The aim is the pressure that brings the lattice parameter c of NbSe2F (Amm2) to 10.462 Å, within 0.030 Å. Calculations with MACE-MPA-0 in MACE 0.3.16 answer this. Calculations are available only at 0, 2, 4 and 6 GPa.

A first run at 0 GPa gives 10.638 Å. 4 GPa is chosen next because the value is too high and pressure usually shortens the lattice parameters. It gives 10.251 Å. A straight line through the last two runs reaches the target at about 1.8 GPa. The nearest available setting, 2 GPa, gives 10.443 Å. The target of 10.462 Å is thus met within tolerance, after three runs.